How the pressure changes the lattice parameter a of TiGeO3 (Amm2)

Which pressure gives TiGeO3 (Amm2) a lattice parameter a of 3.716 Å? We accept any result within 0.003 Å. To find out, we run PBE calculations in VASP. Only the following settings can be chosen for a run: 0, 4, 8 and 16 GPa.

We begin at 0 GPa. The first run gives 3.775 Å. The current value is too high. Here the physics helps, since pressure usually shortens the lattice parameters. The next setting is therefore 4 GPa. It gives 3.772 Å. We moved in the right direction, but not far enough. The next run is further on, at 8 GPa. It gives 3.756 Å. A straight line through the two latest points crosses the target at roughly 18.0 GPa. So we go to 16 GPa, the nearest setting. This gives 3.714 Å. That is what we wanted. The target of 3.716 Å is reached within the tolerance, and the search ends after four runs.